I looked among 16 crystals of space group R3 that contain nitrogen for a minimum direct gap of 2.021 eV, within 0.100 eV. The minimum direct gap was calculated for one candidate after another, with PBEsol in VASP.

The following table shows, for every candidate, the volume per atom known from earlier calculations.

| candidate | volume per atom (Å³) |
|---|---|
| Ga5BN6 | 10.273 |
| AlGa5N6 | 11.209 |
| CsCdN3O6 | 14.629 |
| Hf3Sn3N8 | 15.126 |
| Y2Sc3GaN6 | 14.084 |
| Zr3Sn3N8 | 15.342 |
| ScGa5N6 | 11.811 |
| Hg2Ge2N3Cl3 | 17.042 |
| Mg2Ge2N3Cl3 | 15.058 |
| Hf3Si3N8 | 11.467 |
| Al2Ga3InN6 | 11.653 |
| V3Al3N8 | 11.357 |
| Sc3Al2GaN6 | 12.434 |
| Sc2AlN3 | 12.199 |
| ScAl5N6 | 10.986 |
| AlGa2N3 | 11.064 |

For crystals of space group R3 that contain nitrogen, earlier results indicate that a larger volume per atom mostly goes with a smaller value of minimum direct gap, and I chose the candidates with this in mind.

1. For the first candidate, ScGa5N6, the minimum direct gap is 2.203 eV.
2. Too high, so I looked for a larger volume per atom and took Sc2AlN3 (12.199 Å³). The result is 2.096 eV.

So this is the crystal that the search was meant to find, reached after two runs.